### On the pressure needed for a given change in volume per atom in Mg3Zn2Cd3S8 (C2/m)

For Mg3Zn2Cd3S8 (C2/m), the aim is a change in volume per atom of -6.128 %, within 0.200 %, and the pressure needed for it is sought through calculations with vdW-DF-cx in SIESTA 5.4.2. Runs could be performed at 1.5, 3, 4.5 and 6 GPa and at no other settings.

A first calculation at 1.5 GPa gives -1.703 %.

With the first run placed at the extreme end of the range and its result too high, the search could only move in one direction. 4.5 GPa was therefore tried next, giving -4.800 %.

The last two runs, joined by a straight line, point to about 5.8 GPa. The closest available setting, 6 GPa, gives -6.071 %.

That result is within the tolerance, and no further runs were needed.

Below, each of the runs described in this section is listed in the order in which it was made.

\begin{tabular}{lr}
\hline
pressure (GPa) & change in volume (\%) \\
\hline
1.5 & -1.703 \\
4.5 & -4.800 \\
6 & -6.071 \\
\hline
\end{tabular}